### The mean nearest-neighbour distance of WMo3Te7Se (P3m1) as a function of biaxial strain in the (0001) plane

I now ask what biaxial strain in the (0001) plane brings the mean nearest-neighbour distance of WMo3Te7Se (P3m1) to 2.6995 Å, allowing a tolerance of 0.0010 Å. To find out, I carried out a series of r2SCAN+rVV10 calculations in VASP. The available data are limited to the settings -1.5, -0.75, 0, +0.75 and +1.5 %.

The first run, at -0.75 %, gives 2.6893 Å.

The search has so far produced a value that is too low. As stretching a crystal usually moves its atoms apart, the setting to try next is +0.75 %. Its result is 2.6994 Å. The result falls within the tolerance, and two runs were enough to reach it.